We search 8 crystals that contain calcium for a volume per atom of 20.18 Å³, within 0.50 Å³, with one MS0 calculation in VASP 6.6.1 per candidate.

The known mean atomic mass of the candidates is as follows:

```
candidate,structure,mean atomic mass (u)
CaCuAs,P6_3/mmc,59.5
CaZrPI,R3m,72.3
Ca2SiGeO6,Fm-3m,27.7
Ca3MgO,Pm-3m,32.1
CaCuSb,P6_3/mmc,75.1
Ca2AuSb,Heusler,99.7
CaTaNO2,P4mm,53.4
CaCuP,P6_3/mmc,44.9
```

The choice uses the trend found earlier for crystals that contain calcium: a higher mean atomic mass mostly comes with a larger volume per atom.

The search begins with CaZrPI, with a volume per atom of 25.87 Å³.

Being too high, the result calls for a lower mean atomic mass. CaTaNO2, with 53.4 u, gives 13.59 Å³.

Linearly, the last two results point to a mean atomic mass of about 63.5 u. Among the remaining candidates, CaCuAs (59.5 u) is closest. It gives 19.99 Å³.

It is thus the crystal sought, identified after three runs.